## Screening crystals of space group I-4 for a target band gap

The question was which of 9 crystals of space group I-4 had a band gap of 1.42 eV, within 0.07 eV. The band gap was calculated for one candidate at a time with r2SCAN in VASP. The geometries used here came from an earlier relaxation with PBEsol. For all candidates, the mean atomic mass was known beforehand:

| candidate | mean atomic mass (u) |
|---|---|
| Al2CdSe4 | 68.89 |
| In2CdSe4 | 93.99 |
| BaMgWMoO8 | 47.45 |
| CaZrHfPbO6 | 61.30 |
| Ga2CdSe4 | 81.11 |
| ZrHfTiSiO8 | 39.47 |
| BaSrTiSnO6 | 48.75 |
| Zr2HfTiO8 | 44.73 |
| HfGe2SnO8 | 47.54 |

Among crystals of space group I-4, a higher mean atomic mass had mostly gone with a smaller band gap in earlier results. The choice was guided by this.

BaMgWMoO8 was calculated first. Its band gap was 3.65 eV.

To bring the value down, In2CdSe4 was calculated next, its mean atomic mass being 93.99 u and thus higher. The result was 1.39 eV.

With this result the crystal sought was found, and no further candidates were calculated.